Among 12 crystals that contain hafnium, I look for one with a Young's modulus of 344.51 GPa, allowing 8.00 GPa either way. Each candidate is calculated separately with PET-OMat-S in UPET 0.3.1.

Earlier calculations give the formation energy of each candidate, listed in the table below.

\begin{tabular}{lrr}
\hline
candidate & structure & formation energy (eV/atom) \\
\hline
Sc2HfNbAg4 & Pmm2 & 0.011 \\
Hf3TaC4 & R-3m & -0.947 \\
HfNiSi2 & Pmma & -0.493 \\
HfTi3Nb2N6 & P4/mmm & -1.488 \\
Hf5SiN8 & F-43m & -1.511 \\
Hf2PN & R-3m & -1.398 \\
ZrHfRuN3 & P2\_1/m & -1.108 \\
Hf5S4 & I4/m & -1.110 \\
HfTi2TaN4 & P2/m & -1.578 \\
HfTaGa4 & Pmmm & -0.129 \\
HfTa3Al2C2 & P3m1 & -0.604 \\
ZrHfTi2Si8 & C222 & -0.497 \\
\hline
\end{tabular}

Within crystals that contain hafnium, the earlier data show that a higher formation energy usually means a lower Young's modulus. This guides which crystal I look at next.

My first calculation is for HfNiSi2, and it gives 170.66 GPa. To bring the value up, I go to a crystal with a lower formation energy: Hf2PN (-1.398 eV/atom). It gives 276.20 GPa. Since the value is too low, I choose a crystal with a lower formation energy, namely HfTi2TaN4 at -1.578 eV/atom. Its result is 347.84 GPa. This is the crystal I was looking for, so the search ends here.